Which crystal, of 12 crystals of space group Cmmm, reaches a density of 6.7 g/cm³, within 0.3 g/cm³? Candidates are calculated singly with r2SCAN in the unnamed plane-wave code. For every candidate the mean atomic mass is known in advance:

```
candidate,mean atomic mass (u)
SrCu2O3,43.8
ScTaO4,48.3
NbSbO4,46.4
TiSi3O8,21.7
Si2GeSnO8,31.3
TiTa,114.4
Co3NiSi8,38.3
ZrHf2N,115.6
FeNi6Pt,75.4
TiSiO4,23.3
TiNbPd14,101.9
W4C3,110.2
```

In earlier results for crystals of space group Cmmm, mean atomic mass and density mostly rise together. A candidate with a higher mean atomic mass is therefore expected to have a higher density. For FeNi6Pt, the first candidate, the density comes out as 11.0 g/cm³. Too high. Next comes Si2GeSnO8, with a lower mean atomic mass of 31.3 u. Result: 5.7 g/cm³. The last two results, joined by a straight line, reach the target at a mean atomic mass of about 39.6 u. Of those left, Co3NiSi8 (38.3 u) is closest. It gives 5.1 g/cm³. Contrary to the guide, Co3NiSi8 moves the result away from the target. Other factors besides the mean atomic mass matter here. The search continues. Since the value is too low, ScTaO4 is tried next for its higher mean atomic mass of 48.3 u. It gives 6.8 g/cm³. This crystal meets the target of 6.7 g/cm³, and the search ends after four runs.